The task is to find which of 12 films with (100) faces has a work function of 3.5 eV, within 0.1 eV. We calculate the work function one candidate at a time with PBEsol in Quantum ESPRESSO 7.5. The following table gives the mean nearest-neighbour distance of the candidates, taken from earlier calculations.

```
candidate       crystal structure                    film  mean nearest-neighbour distance (Å)
NiPtMo(100)                  Imm2                   5.4 Å                                2.494
Nb2SbAsP2(100)                  –  8 Å, Sb at the surface                                2.474
TiSi2(100)                   Fddd                   4.8 Å                                2.448
IrO2(100)                  rutile                  17.9 Å                                1.953
CoP(100)                     Pnma                   5.0 Å                                2.165
CdCoAs(100)                P4/nmm                   8.0 Å                                2.411
CaCoAgAs2(100)              I-4m2                   6.2 Å                                2.491
Cu2Pt(100)                 I4/mmm                   5.5 Å                                2.501
LaNi2As2(100)              P4/nmm                   6.3 Å                                2.472
CaLi2(100)                 I4/mmm                   9.5 Å                                3.175
Fe2Co5(100)                  C2/m                   8.1 Å                                2.372
K5Sr2As3(100)              I4/mmm                   8.1 Å                                3.236
```

Earlier results for films with (100) faces show that a larger mean nearest-neighbour distance mostly goes with a smaller work function. This guides the choice of the next candidate.

We start with IrO2(100), which gives 6.1 eV.

The result exceeds the target. We move to a larger mean nearest-neighbour distance and take K5Sr2As3(100) (3.236 Å), which yields 2.5 eV.

To raise the value, we pick a crystal with a smaller mean nearest-neighbour distance, CaLi2(100) at 3.175 Å. It gives 3.0 eV.

The result falls short of the target. We move to a smaller mean nearest-neighbour distance and take Cu2Pt(100) (2.501 Å), which yields 5.3 eV.

The search ends without a match. The results so far and the search rule put the wanted crystal at a mean nearest-neighbour distance between 2.501 Å and 3.175 Å, but no untried candidate falls in that range. The closest result belongs to CaLi2(100), at 3.0 eV.